Sought is the pressure that brings the Fermi velocity of Ti2O (CdI2 type) to 3.790 ×10⁵ m/s, to within 0.005 ×10⁵ m/s, as calculated with PBE in GPAW. Only the following settings are available: 0, 2, 4 and 6 GPa.

Run one is made at 0 GPa and gives 3.755 ×10⁵ m/s. Result of the first run: too low, at an extreme setting. That leaves the settings on one side only. Next: 4 GPa, which gives 3.824 ×10⁵ m/s. Drawing a straight line through the last two results puts the target at about 2.0 GPa, so 2 GPa is run next and gives 3.792 ×10⁵ m/s. That result is close enough to the target of 3.790 ×10⁵ m/s, and the search stops after three runs.

All runs described above are listed below in the order in which they were made.

| pressure (GPa) | mean Fermi velocity (×10⁵ m/s) |
|---|---|
| 0 | 3.755 |
| 4 | 3.824 |
| 2 | 3.792 |